## Finding a crystal with a wanted ionisation energy among films that contain tellurium

Which of 14 films that contain tellurium has an ionisation energy of 5.977 eV, within 0.040 eV? We compute the ionisation energy one candidate at a time with LDA in VASP. All crystal structures had been relaxed with PBE before these calculations.

The band gap of each candidate is known from earlier calculations and listed below.

\begin{tabular}{lrrr}
\hline
candidate & crystal structure & film & band gap (eV) \\
\hline
Ga2Ag2TeS3(110) & – & 8 Å, Te at the surface & 1.56 \\
KInTe2(101) & I4/mcm & 11.3 Å & 1.19 \\
Ge2SnTe3(010) & Cm & 4.3 Å & 0.58 \\
MgTe(110) & zinc blende & 16.1 Å & 2.28 \\
LiInTe2(110) & I-42d & 9.2 Å & 1.56 \\
BeCdTeSe(11-20) & P3m1 & 12.5 Å & 1.39 \\
Ge2BiSbTe5(010) & Cm & 12.3 Å & 0.55 \\
Bi2Sb2Te3Se3(010) & Cm & 8.4 Å & 0.81 \\
HgCdTe2(11-20) & R3m & 9.4 Å & 0.81 \\
ZnCdTeSe(11-20) & R3m & 19.7 Å & 0.84 \\
Ge4SnTe4S(010) & Cm & 8.4 Å & 0.76 \\
Ge5Te4S(010) & Cm & 8.3 Å & 0.77 \\
Na4MgTe2Cl2(100) & I4/mmm & 8.8 Å & 1.06 \\
Ge2TeS(010) & Cm & 8.1 Å & 0.88 \\
\hline
\end{tabular}

Earlier results for films that contain tellurium show that those with a larger band gap mostly have a higher ionisation energy, which guides the choice. First up is KInTe2(101): 5.008 eV. Since the value is too low, we pick MgTe(110) with its larger band gap (2.28 eV) and obtain 5.998 eV. MgTe(110) meets the target with 5.998 eV, after two runs.